## Screening of crystals that contain indium for a target longitudinal speed of sound

Which of 9 crystals that contain indium has a longitudinal speed of sound of 4.6 km/s within 0.1 km/s? To answer this, the longitudinal speed of sound was calculated candidate by candidate using PBEsol in VASP. For all candidates, the mean atomic mass is already known and is given in the following table.

```
candidate	mean atomic mass (u)
YInO3 (R3c)	50.3
GaInB2N4 (P2/m)	32.8
CaMgInAgSe4 (I-4)	75.4
ScIn2N3 (Immm)	52.8
Lu2GaInO6 (R3)	63.0
AlInS3 (R-3)	47.6
GaIn3P4 (Amm2)	67.3
InRu (CsCl type)	107.9
ScInO3 (R3c)	41.6
```

The choice of candidates relied on earlier results for crystals that contain indium, in which the longitudinal speed of sound is mostly lower where the mean atomic mass is higher.

The calculation for AlInS3, taken first, yields 5.8 km/s. This is above the target, so a crystal with a higher mean atomic mass was chosen next: CaMgInAgSe4, whose mean atomic mass is 75.4 u. It gives 3.6 km/s. Linear estimate: a mean atomic mass of about 62.8 u. Nearest remaining candidate: Lu2GaInO6, with 63.0 u. Result: 5.6 km/s. The linear estimate from the last two results is a mean atomic mass of about 69.2 u. The closest remaining candidate is GaIn3P4, with 67.3 u, and it yields 5.0 km/s. The search was stopped after four runs. According to the results so far and the rule used to select candidates, the sought crystal should have a mean atomic mass in the range 67.3 u to 75.4 u. No untried candidate lies in this range, and the closest value obtained was 5.0 km/s, for GaIn3P4.